**Locating a desired maximum zone-centre phonon frequency without LO shift among crystals that contain molybdenum**

To find a crystal with a maximum zone-centre phonon frequency without LO shift of 323.39 cm⁻¹ (tolerance 20.00 cm⁻¹) among 13 crystals that contain molybdenum, we calculated candidates individually with MACE-MPA-0 in MACE.

As a starting point, the following table gives the volume per atom of each candidate from earlier calculations.

| candidate | volume per atom (Å³) |
|---|---|
| TaMo7 (C2/m) | 16.00 |
| TiRuMo2N4 (P3m1) | 9.81 |
| TiNiWMo (F-43m) | 14.63 |
| ReMoO5 (Cc) | 12.17 |
| TaPt4MoSi6 (Pm) | 15.07 |
| MoP2 (Pa-3) | 18.14 |
| Ni2MoSn (Heusler) | 14.20 |
| TaWMo2C4 (P3m1) | 10.60 |
| W3MoB8 (P3m1) | 9.31 |
| V3MoSi2 (Fmm2) | 13.35 |
| TiMo3CN (Imm2) | 12.32 |
| TaNbMnMo3 (R3m) | 15.87 |
| Ca3HfMoO7 (I4mm) | 13.76 |

Among crystals that contain molybdenum, a larger volume per atom has mostly gone with a lower maximum zone-centre phonon frequency without LO shift in earlier results. The search was guided by this relation.

1. We began with TiNiWMo, whose maximum zone-centre phonon frequency without LO shift comes out as 213.63 cm⁻¹.
2. The result falls short of the target. Moving to a smaller volume per atom, we calculated V3MoSi2 (13.35 Å³) and obtained 321.58 cm⁻¹.

With this result within the tolerance, the crystal meets the target of 323.39 cm⁻¹, and no further candidates were examined.